Searching among crystals of three elements for a target mean nearest-neighbour distance

To find which of 8 crystals of three elements reaches a mean nearest-neighbour distance of 2.6674 Å within 0.0400 Å, the candidates are calculated one by one with PBE+D3 in Quantum ESPRESSO. Listed below is the mean atomic mass of each candidate, which is already known.

| candidate | mean atomic mass (u) |
|---|---|
| AlB3As4 (Pmm2) | 45 |
| Ca3BiN (Pm-3m) | 69 |
| NaNO2 (Imm2) | 17 |
| AlCuO2 (P6_3/mmc) | 31 |
| CaSiO3 (R-3c) | 23 |
| Zn4HgTe5 (Imm2) | 110 |
| B4P3N (P-43m) | 19 |
| GaIn2P3 (Imm2) | 65 |

Earlier results for crystals of three elements show that those with a higher mean atomic mass mostly have a larger mean nearest-neighbour distance. This guides the choice among the candidates.

Starting with AlCuO2, the calculation gives 1.8852 Å.

Too low a result points to a higher mean atomic mass, and Ca3BiN, at 69 u, is calculated next, yielding 2.6301 Å.

Since the result is close enough to the target of 2.6674 Å, this is the crystal sought, found after two runs.